Target: a lattice parameter c of 12.904 Å for ZnGeO3 (R3c), with a tolerance of 0.020 Å. We vary the share of Ge replaced by Si and calculate each case with rigid-ion Morse in LAMMPS. Any run has to use one of 0, 25, 75 and 100 %. Settings in between are not available.

We start at 25 % and get 13.153 Å. This is above the target, and one run is not enough to know which way to move. At 100 % the result is 12.917 Å. This is close enough to 12.904 Å, within the tolerance. The search ends after two runs.